# TiNb2CN2 (I4mm): determination of the strain along [001] under uniaxial stress that yields a target mean nearest-neighbour distance

The strain along [001] under uniaxial stress at which the mean nearest-neighbour distance of TiNb2CN2 (I4mm) equals 2.146 Å within 0.003 Å is sought. Calculations are carried out with PBE in VASP 6.6.1. No setting other than -1.6, -0.8, 0, +0.8 and +1.6 % can be used in a run.

The first run is made at 0 % and gives 2.154 Å. Because stretching a crystal usually moves its atoms apart and the current value is too high, -0.8 % is chosen for the next run. It yields 2.141 Å. The target of 2.146 Å is bracketed by the results for -0.8 % and 0 %, two adjacent settings, and no further setting can be tried. Since neither result is within the tolerance, the search is ended without a match. The closest result, 2.141 Å, belongs to -0.8 %. Interpolating linearly gives about -0.49 % for the target.